Selecting from crystals that contain zinc by basal-plane Drude plasma energy

Among 12 crystals that contain zinc, which has a basal-plane Drude plasma energy of 3.65 eV, within 0.10 eV? We calculate the basal-plane Drude plasma energy for one candidate after another with r2SCAN in the unnamed plane-wave code. For each candidate, the volume per atom from earlier calculations is:

```
candidate	structure	volume per atom (Å³)
BaZn2Ni	R3m	22.5
LaZnSi	P6_3/mmc	22.5
Y3Zn2Pd	P4/mmm	22.2
SrZn5	P6/mmm	18.2
SrZnCuGe2	I-4m2	19.2
Y3Mg2Zn	P-3m1	25.9
BaZnSi	P6_3/mmc	26.9
BaZn3Ga	I4mm	21.9
ZnPt	P4/mmm	14.2
Zn3Pt	P-6m2	14.5
Zr2TiZn	P4/mmm	19.5
NaZnGe	P4/nmm	20.1
```

In earlier results for crystals that contain zinc, crystals with a larger volume per atom mostly have a lower basal-plane Drude plasma energy. This rule, which applies to crystals that contain zinc, directs the search. For SrZnCuGe2, the first candidate, the calculation gives 5.01 eV. The result exceeds the target. We therefore choose BaZn2Ni, whose volume per atom is larger (22.5 Å³), and obtain 5.26 eV. This departs from the rule of thumb, since the result for BaZn2Ni moved away from the target. The volume per atom is not all that counts. The search continues. To bring the result down, the search picks a crystal with a larger volume per atom: BaZnSi (26.9 Å³). It gives 2.37 eV. Drawing a straight line through the last two points gives a target volume per atom of about 25.0 Å³. The candidate closest to this is Y3Mg2Zn, with 25.9 Å³. It yields 3.63 eV. The result meets the target of 3.65 eV, so this is the crystal that was looked for.